For SnSe (rock salt), the surface energy depends on the thickness of a film with (110) faces. The search seeks a surface energy of 0.424 J/m², within 0.006 J/m². The calculations use VASP 6.6.1 with PBEsol. Calculations are available only at 6.4, 10.6, 14.9 and 19.2 Å.

A first calculation at 14.9 Å yields 0.441 J/m². This lies above the target. To find the direction, a run at 19.2 Å follows. It yields 0.427 J/m². The value is within the tolerance of the target, so the search stopped.